At what biaxial strain in the (11-20) plane does the in-plane stress of ScTaC2 (P6_3/mmc) reach -4.4 GPa, within 0.4 GPa? We answer this with PET-OMat-S calculations in UPET 0.3.1. Runs are limited to -1, -0.5, +0.5 and +1 %, and no intermediate settings are available.

Starting at +0.5 %, we obtain 2.2 GPa. Physically, more stretching needs more tensile stress. As the value so far is too high, the next run was made with -1 %, which yields -4.4 GPa. The target value is thus reached within the tolerance, and the search ends at this point.